For Mg5Zn2O7 (R-3m), the volume per atom should come to 9.699 Å³, within 0.005 Å³, and the task is to find the strain along [11-20] under uniaxial stress that does this. Calculations are made with CHGNet 0.3.0 in the chgnet package. The setup allows runs at -2.25, -1.5, -0.75 and 0 %, with no settings in between or beyond these.

Starting at 0 %, the calculation gives 9.793 Å³. The value so far is too high. Since stretching a crystal usually gives it more volume, the next run moves to −1.5 %, which gives 9.734 Å³. Linearly, the last two runs point to about −2.39 %. The run at −2.25 %, as close as the settings allow, gives 9.702 Å³. With this result inside the tolerance, the search is complete after three runs.

For reference, here are all of these runs in the order they were carried out.

```
strain (%)  volume per atom (Å³)
0                          9.793
−1.5                       9.734
−2.25                      9.702
```